Target: mean nearest-neighbour distance of ScRh (CsCl type) at 2.9100 Å ± 0.0100 Å. Variable: share of Rh replaced by Ag. Method PET-OMAD-S, program UPET 0.3.1. Runs are available only at 0, 25, 50, 75 and 100 %.

At 0 %: 2.7567 Å. Result of the first run is below the target. That run already sat at the limit of the range, so the search can only move one way. 50 % gives 2.8355 Å. A line through the last two results gives about 97 %. Nearest setting is 100 %, result 2.9274 Å. The results at 50 % and 100 % enclose the target, so 75 % is next. Result: 2.8797 Å. Result: no setting qualifies. Closest is 100 % with 2.9274 Å. The target of 2.9100 Å lies between the values for 75 % and 100 %, two neighbouring settings, and interpolating linearly between them places it at about 91 %.